### A target band gap among crystals of three elements

We look for a crystal among 15 crystals of three elements whose band gap is 1.6 eV, to within 0.1 eV. Each candidate is calculated in turn, using PBE+D3(BJ) in PySCF. Structural relaxation was done separately, using PBE.

The table below lists the mean atomic mass of each candidate, which is already known.

\begin{tabular}{lrr}
\hline
candidate & structure & mean atomic mass (u) \\
\hline
In2CdSe4 & I-42m & 94.0 \\
AlIn3Sb4 & Pmm2 & 107.3 \\
GaInP2 & P-4m2 & 61.6 \\
GaAlN2 & P-4m2 & 31.2 \\
Rb2SnBr6 & Fm-3m & 85.5 \\
Cu3AsS4 & Pmn2\_1 & 49.2 \\
Cd4Te3Se & P3m1 & 113.9 \\
AlInP2 & P3m1 & 50.9 \\
Al2AsP & P-4m2 & 40.0 \\
LiAgF2 & P3m1 & 38.2 \\
AlIn3As4 & Pmm2 & 83.9 \\
CsKBr2 & R-3m & 83.0 \\
LiAgF2 & P6\_3/mmc & 38.2 \\
LiAgF2 & I-42d & 38.2 \\
In2SbAs & Pmn2\_1 & 106.6 \\
\hline
\end{tabular}

Earlier results for crystals of three elements show that those with a higher mean atomic mass mostly have a smaller band gap. This trend guides the choice of candidates.

Candidate one is GaInP2. Its calculated band gap is 0.7 eV.

This is too low. A crystal with a lower mean atomic mass is next: Al2AsP, with 40.0 u. It gives 1.4 eV.

From a linear estimate through the last two points, the target lies at a mean atomic mass of about 33.8 u. GaAlN2, at 31.2 u, comes closest and returns 2.7 eV.

The target is lower than this result. A candidate with a higher mean atomic mass is therefore chosen. LiAgF2 (P3m1), at 38.2 u, gives 1.7 eV.

This is the crystal that was looked for. No further candidates need to be checked.